# Finding a crystal with a chosen effective electron mass among crystals of space group P2_1/m

In this example we had 14 crystals of space group P2_1/m and wanted to find one with an effective electron mass of 1.088 mₑ, within 0.050 mₑ. We calculated the effective electron mass with PBEsol in GPAW, one candidate at a time. We began by looking up the minimum direct gap of each candidate, which earlier calculations had already provided. These values are collected here.

```
candidate  minimum direct gap (eV)
BaSeS3                        0.80
TlPbI2Br                      1.64
TaVS5                         0.85
SiGe                          0.54
LaLuO3                        4.02
CaTeO3                        2.83
GeSn2N4                       0.55
Ge2SnN4                       1.17
Cs2HfS3                       1.45
RbGeCl3                       3.51
AgBi2S3Br                     1.22
K2BiPCO7                      3.93
Hf2GeN4                       1.48
SrSnO2                        1.88
```

Our choice was guided by earlier results for crystals of space group P2_1/m. In those, a larger minimum direct gap had mostly come with a larger effective electron mass. Our first calculation was for BaSeS3, which gave 0.411 mₑ. This was too low, so next we chose a crystal with a larger minimum direct gap: CaTeO3, whose minimum direct gap is 2.83 eV. It gave 0.994 mₑ. A straight line through the last two results put the target at a minimum direct gap of about 3.16 eV. Of the candidates left, RbGeCl3 came nearest (3.51 eV), and it gave 0.995 mₑ. Too low. We moved to a crystal with a larger minimum direct gap and chose K2BiPCO7, at 3.93 eV. Its result was 1.086 mₑ. This crystal met the target of 1.088 mₑ within the tolerance, so we stopped.